At which strain along [110] under uniaxial stress does the mean nearest-neighbour distance of Pt (fcc) come to 2.795 Å? The tolerance is 0.001 Å. Runs are done with MACE-MPA-0 in MACE. Calculations can be done for 0, +1.5, +3 and +4.5 % and for no other settings.

Starting point: 0 %. Result: 2.812 Å. An extreme setting was used for the first run. The value it gave was too high. The search can only move one way from there. +3 % came next. It gave 2.801 Å. A straight line through the last two runs reaches the target at about +4.6 %. The nearest available setting is +4.5 %. It gives 2.795 Å. This is within the tolerance. The search ends here.